Goal: the strain along [100] under uniaxial stress at which the minimum direct gap of W3MoS8 (Imm2) reaches 1.56 eV, within 0.01 eV. Calculations use PBE+D3(BJ) in VASP 6.6.1. The available settings are -2, -1, 0, +1 and +2 %. No others can be run.

The search starts at -2 %, which gives 1.45 eV. Run one was at an extreme setting. The value was below the target. Only one direction is left to search. -1 % was tried next. Result: 1.49 eV. Drawing a straight line through the two latest runs points to about +0.8 %. So the next run is at +1 %, which gives 1.54 eV. The last two points on a straight line give about +1.8 % for the target. The run goes to +2 %, the nearest option, and gives 1.56 eV. This lies within the tolerance. The search ends.